Here we search 15 crystals of three elements for a density of 2.0 g/cm³ within 0.3 g/cm³. We run MACE-MPA-0 calculations in MACE 0.3.16, one candidate after the other. Here are the candidates together with their known mean atomic mass.

```
candidate          mean atomic mass (u)
HfV2Si (Heusler)                  77.11
ScAlAs2 (P4/mmm)                  55.45
KYAg8 (C2/m)                      99.10
GeSn3O8 (R3m)                     46.40
CrGaO3 (R3c)                      33.94
CsZn4P3 (P4/mmm)                  60.92
Al2CdSe4 (spinel)                 68.89
Na3AlP2 (Ibam)                    26.32
NaTa2O5 (Cmmm)                    58.11
Sr2HgN2 (I4/mmm)                  80.77
In3Ru2Pb (Pmma)                  125.63
YAlO3 (R-3)                       32.78
GaB2Sb3 (P3m1)                    76.10
Fe2CoPt (Amm2)                    91.43
MgNiO2 (P3m1)                     28.75
```

Among crystals of three elements, a higher mean atomic mass has mostly gone with a higher density in earlier results. This tells us where to look first.

For YAlO3, our first candidate, the calculation gives 4.7 g/cm³. To bring the result down, we pick a crystal with a lower mean atomic mass, namely Na3AlP2 at 26.32 u. The calculation gives 1.9 g/cm³. This result agrees with 2.0 g/cm³ within the tolerance, and the search ends with this crystal after two runs.